The question for SrCaO2 (P-6m2) is at which strain along [1-100] under uniaxial stress its volume per atom reaches 15.56 Å³, within 0.01 Å³. I am answering it with PBE+D3 calculations in CP2K 2026.2. For this question I am limited to the settings -1, 0, +1 and +2 %, and I cannot place runs between them.

My first calculation was at -1 %. The result is 15.47 Å³. The value so far was too low. Since stretching a crystal usually gives it more volume, I moved to 0 %, on the side this points to, and obtained 15.56 Å³. Since this is within the tolerance, no further runs were needed.